The question is which of 12 crystals that contain phosphorus has a minimum direct gap of 2.269 eV, within 0.080 eV. The minimum direct gap is calculated for one candidate at a time with r2SCAN in VASP.

The table gives the known mean atomic mass for every candidate.

| candidate | mean atomic mass (u) |
|---|---|
| GaBSbP (P3m1) | 58.3 |
| In5As4P (Imm2) | 90.5 |
| AlIn2SbP2 (I-4m2) | 73.4 |
| Ga7As6P (R3) | 69.2 |
| Ca2LaSiP (P4mm) | 55.6 |
| Bi4PIO4 (C2/m) | 105.8 |
| Al5As4P (Cm) | 46.6 |
| In5AsP3N (Imm2) | 75.6 |
| BaZn2AsP (P4mm) | 74.8 |
| AlSiP (R3m) | 28.7 |
| In6As5P (Cm) | 91.2 |
| Al4Ga2AsP5 (Cm) | 39.8 |

This search draws on earlier results for crystals that contain phosphorus. In those, the minimum direct gap was mostly smaller when the mean atomic mass was higher. The next candidate is chosen accordingly. First, Bi4PIO4 is calculated. It gives 0.739 eV. This is below the target. The next candidate should have a lower mean atomic mass. The choice is GaBSbP (58.3 u), which gives 1.108 eV. The target is higher. Hence Al4Ga2AsP5 is tried, whose mean atomic mass is lower at 39.8 u. Its value is 1.978 eV. The last two results, joined by a straight line, suggest a mean atomic mass of about 33.6 u. Among those left, AlSiP (28.7 u) is closest, and it gives 2.264 eV. This is the crystal sought. The search stops after four runs.